**On the pressure required for a prescribed band gap of AgPN2 (I-42d)**

Using VASP at the PBEsol level, we search for the pressure at which the band gap of AgPN2 (I-42d) equals 2.17 eV within 0.01 eV. The set of settings at which runs were possible comprises 0, 4, 8, 12 and 16 GPa and no others.

We begin at 0 GPa, which gives 1.97 eV. A result that is too low at the outermost setting leaves only one direction open. The subsequent run therefore used 8 GPa, for which the value was 2.11 eV.

A linear estimate from the last two runs gives about 11.4 GPa. The nearest setting that can be used is 12 GPa, yielding 2.17 eV. The value thus meets the target of 2.17 eV within the stated tolerance, and the search ends here after three runs.